The task is to find, among 10 crystals of space group R-3m that contain selenium, one with a band gap of 0.48 eV within 0.06 eV. Candidates are calculated one after another using r2SCAN in VASP. Earlier calculations give the formation energy of each candidate, as listed in the table below.

```
candidate	formation energy (eV/atom)
ZnPbSe2	-0.5611
HgPb3Se4	-0.5225
NaSbSe2	-0.7313
NaBiSe2	-0.8559
CsTe2Se6	-0.0934
In3Pb2Se2	-0.0575
GeSb2Se4	0.0155
Tl2CdSe2O6	-1.0435
Pb5Se2S3	-0.6756
NaAsSe2	-0.5826
```

To guide the choice, we rely on earlier results for crystals of space group R-3m that contain selenium: where the formation energy is higher, the band gap is mostly smaller.

The first candidate is NaBiSe2, whose band gap comes out at 1.47 eV. Since the value is too high, we try HgPb3Se4, whose formation energy is higher at −0.5225 eV/atom. The result is 0.52 eV. As this falls within the tolerance, the search ends with this crystal, after two runs in total.